Finding the biaxial strain in the (111) plane that gives LaAlO3 (cubic perovskite) a chosen mean nearest-neighbour distance

The aim is to find the biaxial strain in the (111) plane that brings the mean nearest-neighbour distance of LaAlO3 (cubic perovskite) to 2.037 Å, to within 0.002 Å. Calculations use RPBE+D3 in VASP. Any run has to use one of -2, -1, 0, +1 and +2 %.

First, at 0 %: 2.063 Å. The value so far is too high. Since stretching a crystal usually moves its atoms apart, the next run uses −2 %, which gives 2.037 Å. The search ends at −2 % with 2.037 Å, after two runs.